## Matching a target bulk modulus among crystals that contain silicon

Among 12 crystals that contain silicon, which one reaches a bulk modulus of 139 GPa, within 6 GPa? Calculations with PBEsol in the unnamed plane-wave code go through them one at a time.

Earlier calculations already give the volume per atom of each candidate:

```
candidate     structure  volume per atom (Å³)
VSiO2              R-3m                 9.512
Nb5WSi4          P4/mmm                15.538
HfTaSi             Ima2                16.854
Si5GeSnC5            Pm                12.621
ZrNbSi2            R-3m                17.716
CoPtSi     half-Heusler                13.488
CoRuSi4            C2/m                13.411
Si5Ge4C            Imm2                18.503
HfNiSi4            R-3m                15.219
SiGePb6O2        P4/mmm                23.895
SiSn          rock salt                21.690
In2SiF6           Fm-3m                16.443
```

Previous results for crystals that contain silicon point to a simple pattern. Where the volume per atom is larger, the bulk modulus is mostly lower, and the search follows that.

We start with Si5Ge4C. Its bulk modulus comes out at 93 GPa. Too low, so the next pick has a smaller volume per atom. That is Nb5WSi4, at 15.538 Å³, and it comes out at 194 GPa. A linear estimate from the last two results points to a volume per atom of about 17.153 Å³. The closest remaining candidate is HfTaSi (16.854 Å³), which gives 185 GPa. Too high, so the next pick has a larger volume per atom. That is ZrNbSi2, at 17.716 Å³, and it comes out at 140 GPa. That matches 139 GPa closely enough, so this crystal is the one.